## Adjusting strain along [0001] under uniaxial stress to reach a target uniaxial stress for InAlN2 (R3m)

Which strain along [0001] under uniaxial stress gives InAlN2 (R3m) a uniaxial stress of -4.99 GPa, within 0.50 GPa? Each run is a PET-OMAD-S calculation in UPET 0.3.1. Runs are limited to -1.6, -0.8, +0.8 and +1.6 %.

At -0.8 % the calculation gives -2.38 GPa. The last result is too high, and more stretching needs more tensile stress. The next run therefore uses -1.6 % and gives -4.74 GPa. Result at -1.6 %: -4.74 GPa, which meets the target.